Which of the crystals that contain tellurium has the band gap we want?

Which of these 13 crystals that contain tellurium has a band gap of 1.45 eV, within 0.07 eV? We calculate the band gap for one candidate at a time, using HSE06 in VASP.

Before we start, it helps to look at the formation energy of each candidate. These values come from earlier calculations:

| candidate | formation energy (eV/atom) |
|---|---|
| Zn6Te5S (P31m) | -0.642 |
| Li3NbTe3Se (R3m) | -0.891 |
| Ag2HgSiTe3Se (Cm) | -0.240 |
| BeCu2GeTe2Se2 (C2) | -0.376 |
| AlGa3Ag4Te8 (C2) | -0.427 |
| Ge4Te3Se (Cm) | -0.079 |
| PdTe (NiAs type) | -0.476 |
| Al2CuAgTe4 (I-42m) | -0.482 |
| MgBeHg2Te4 (P3m1) | -0.438 |
| GaCuHg2Te4 (I-4) | -0.349 |
| Li2Ga2TeO3 (C2) | -1.671 |
| Cd2TeS (I-42d) | -0.645 |
| Ga2Cu2TeS3 (C2) | -0.609 |

We can use a trend seen in earlier results for crystals that contain tellurium. Those with a higher formation energy mostly have a smaller band gap, which tells us where to look.

We begin with BeCu2GeTe2Se2, and the result is 0.91 eV. To bring the value up, we go to a crystal with a lower formation energy: Zn6Te5S, at -0.642 eV/atom. This gives 1.99 eV. A linear estimate based on the last two results points to a formation energy of about -0.509 eV/atom. We pick Al2CuAgTe4, whose formation energy of -0.482 eV/atom is nearest among the remaining crystals, and get 1.47 eV. The result for Al2CuAgTe4 is 1.47 eV, which meets the target. We can stop here, after three runs.